## Search over strain along [010] under uniaxial stress for a prescribed Fermi velocity of WMo (Imma)

Target: Fermi velocity of WMo (Imma) equal to 7.24 ×10⁵ m/s, tolerance 0.01 ×10⁵ m/s. Variable: strain along [010] under uniaxial stress. Method: PBEsol. Program: VASP. Runs are available only at the following settings: -2.4, -1.2, 0, +1.2 and +2.4 %.

The initial calculation at 0 % yields 7.12 ×10⁵ m/s. Result too low. To establish the direction, the next run is at -2.4 %: 7.24 ×10⁵ m/s. This is within the tolerance, and the search ends.